This search looks for the share of Sn replaced by Pb at which the lattice parameter a of InSn (I-4m2) equals 5.803 Å, to within 0.008 Å. All runs are done with PBEsol in the unnamed plane-wave code. Only 0, 25, 50, 75 and 100 % are possible as settings for the runs.

The search starts at 75 %. The result is 5.949 Å. This is above the target, and one run cannot tell which way to move. A second run at 25 % gives 5.852 Å. The target is still ahead in the same direction. The next run is at 0 %. It gives 5.803 Å. That lies within the tolerance around the target of 5.803 Å. The search stops here.

The following table gives each run in sequence, from first to last.

| share replaced (%) | a (Å) |
|---|---|
| 75 | 5.949 |
| 25 | 5.852 |
| 0 | 5.803 |